The question considered is which isotropic strain brings the shortest interatomic distance of InAs (zinc blende) to 2.731 Å, with a tolerance of 0.005 Å. It is answered by PBE calculations in the unnamed plane-wave code. Results exist for the settings -3, -2.5, -2, -1.5, -1, -0.5, 0, +0.5, +1, +1.5, +2, +2.5 and +3 % only. Intermediate settings were not computed.

Starting at 0 %, the value obtained is 2.679 Å. As stretching the lattice lengthens the bonds, and the value obtained so far was too low, the search continued with +3 %. The result was 2.759 Å. From the last two points, a linear estimate puts the target at roughly +1.95 %. The nearest setting is +2 %, where the result is 2.732 Å. As the result falls within the tolerance, the search is complete.

A complete list of the runs described above follows, arranged in the order of execution.

```
strain (%)  shortest distance (Å)
0                           2.679
3                           2.759
2                           2.732
```